Screening films with (11-20) faces for a chosen electron affinity

Among 13 films with (11-20) faces, find one with an electron affinity of 3.899 eV (tolerance 0.100 eV). Calculations: PBEsol in GPAW 26.7.0, one candidate per run.

The band gap of every candidate is already known from previous calculations:

| candidate | crystal structure | film | band gap (eV) |
|---|---|---|---|
| NaAuSe(11-20) | P6_3/mmc | 4.4 Å | 0.505 |
| SrMg2Bi2(11-20) | P-3m1 | 7.2 Å | 0.489 |
| LiScS2(11-20) | P-6m2 | 13.0 Å | 1.295 |
| MgZnSeS(11-20) | P3m1 | 7.9 Å | 2.617 |
| AlInP2(11-20) | P3m1 | 6.0 Å | 1.098 |
| Li2S(11-20) | P6_3/mmc | 3.9 Å | 2.926 |
| Li2HCl(11-20) | R-3m | 5.0 Å | 3.242 |
| GaAs(11-20) | wurtzite | 10.0 Å | 1.196 |
| TlBiTeSe(11-20) | R3m | 6.5 Å | 0.241 |
| Ba2CaF6(11-20) | P-3m1 | 6.3 Å | 5.401 |
| GeSnSeS(11-20) | R3m | 4.0 Å | 1.073 |
| Ga2PN(11-20) | P3m1 | 3.5 Å | 2.278 |
| AlIn2Sb2N(11-20) | P3m1 | 4.1 Å | 1.526 |

Among films with (11-20) faces, those with a larger band gap have mostly had a smaller electron affinity in earlier results. That guides which candidate to try.

I started with Ga2PN(11-20). Its electron affinity comes out as 3.167 eV. As the value fell short of the target, LiScS2(11-20), whose band gap is smaller at 1.295 eV, was calculated next and gave 3.777 eV. A linear estimate from the last two points gives a band gap of about 1.098 eV. AlInP2(11-20) (1.098 eV) is nearest and gives 4.512 eV. Too high. A larger band gap should help, so GaAs(11-20) (1.196 eV) comes next and yields 3.939 eV. So this one matches 3.899 eV, and the search ends here.